Among 11 crystals of four elements, we look for a volume per atom of 14.507 Å³, with a tolerance of 0.500 Å³. The volume per atom is calculated with PBEsol in VASP 6.6.1, one crystal after another. Each candidate's mean atomic mass is available in advance, as listed below.

| candidate | structure | mean atomic mass (u) |
|---|---|---|
| LiAg3Pt2H4 | C2 | 72 |
| Li2TaNbSe6 | R3 | 76 |
| TiCo3Ru3Mo | P4mm | 78 |
| Cu3AgP4Se4 | Pm | 62 |
| Ba2Hg3As2O2 | I4/mmm | 118 |
| CoNi2Cu2Rh | P3m1 | 68 |
| BePbSeS | P3m1 | 82 |
| Sr3Zn6Sb2As4 | C2/m | 80 |
| TaWTe3S | Pm | 130 |
| Cs2YInBr6 | Fm-3m | 95 |
| ZrSi3SnC3 | P3m1 | 41 |

Earlier work on crystals of four elements shows that their volumes per atom mostly grow with their mean atomic masses, so the mean atomic mass of a candidate is a fair guide to its volume per atom.

1. For Ba2Hg3As2O2, the first candidate, the volume per atom is 21.525 Å³.
2. Since the value is too high, we move to BePbSeS, which has a lower mean atomic mass (82 u). The result is 23.782 Å³.
3. This goes against the rule of thumb, since BePbSeS moved away from the target. The mean atomic mass is clearly not the only factor, and the search goes on. Since the value is too high, we move to ZrSi3SnC3, which has a lower mean atomic mass (41 u). The result is 14.393 Å³.

So this is the crystal that matches the target of 14.507 Å³, and the search ends.